Search over strain along [100] under uniaxial stress for Si5Ge6Sn (Cm), target mean nearest-neighbour distance 2.4550 Å within 0.0020 Å, using PBE in GPAW. The settings are limited to -2.4, -1.2, 0, +1.2 and +2.4 %.

Start at 0 %, giving 2.4400 Å. The value is too low. Since stretching a crystal usually moves its atoms apart, the next setting is +2.4 %, which gives 2.4550 Å. This lies within tolerance. No further runs are needed.